### A target transverse speed of sound among elemental crystals

Among 9 elemental crystals, which has a transverse speed of sound of 1.17 km/s? We accept a deviation of 0.07 km/s. The transverse speed of sound comes from PW91 calculations in SIESTA 5.4.2, one candidate at a time.

From earlier calculations, the candidates have these mean nearest-neighbour distances:

```
candidate  structure  mean nearest-neighbour distance (Å)
Co               fcc                                 2.49
Ti            P6/mmm                                 2.71
Pd               hcp                                 2.77
Ni               fcc                                 2.48
Nb               bcc                                 2.87
Au               fcc                                 2.95
Ir               fcc                                 2.74
Zr            P6/mmm                                 2.99
Ti               fcc                                 2.91
```

Among elemental crystals, those with a larger mean nearest-neighbour distance mostly have a lower transverse speed of sound, according to earlier results. The search follows this. The first candidate is Nb. Its transverse speed of sound comes out as 1.61 km/s. The value is too high. Next comes Au, whose mean nearest-neighbour distance is larger, at 2.95 Å. It gives 1.15 km/s. The target was 1.17 km/s, and this crystal meets it. We stop after two runs.